The task is to find which of 14 crystals of two elements has a Drude plasma energy of 4.326 eV, to within 0.200 eV. The Drude plasma energy is calculated for one candidate at a time with r2SCAN in the unnamed plane-wave code.

Earlier calculations give the following values of Fermi velocity for the candidates.

| candidate | structure | mean Fermi velocity (×10⁵ m/s) |
|---|---|---|
| PtRh | P4/nmm | 3.6 |
| Y2Si | R-3m | 2.7 |
| TaRu | Cmmm | 4.7 |
| TiW2 | I4/mmm | 4.3 |
| NbMo2 | I4/mmm | 7.8 |
| TaNi3 | I4/mmm | 4.5 |
| TaMo3 | Fm-3m | 7.2 |
| TaGe | P6_3/mmc | 4.1 |
| Ir2B | antifluorite | 6.5 |
| CuPt | I4_1/amd | 3.0 |
| InMo3 | P4/mmm | 3.5 |
| In2Au | antifluorite | 12.0 |
| Zr3Hf | Cu3Au type | 4.5 |
| LiPd | WC type | 8.1 |

In crystals of two elements, earlier calculations show the Drude plasma energy tending to be higher when the Fermi velocity is higher. Candidates are chosen with this in mind.

TaRu was calculated first and gives 5.936 eV. The value exceeds the target. We therefore moved to Y2Si, whose Fermi velocity is lower at 2.7 ×10⁵ m/s, and obtained 2.684 eV. The straight line through the two latest results meets the target at a Fermi velocity of about 3.7 ×10⁵ m/s. Among the remaining crystals PtRh, with 3.6 ×10⁵ m/s, is closest, and its result is 7.460 eV. From the last two results, a linear estimate puts the target at a Fermi velocity of roughly 3.0 ×10⁵ m/s. Among those left, CuPt is nearest with 3.0 ×10⁵ m/s. It yielded 4.402 eV. That identifies the crystal sought. The search is complete after four runs.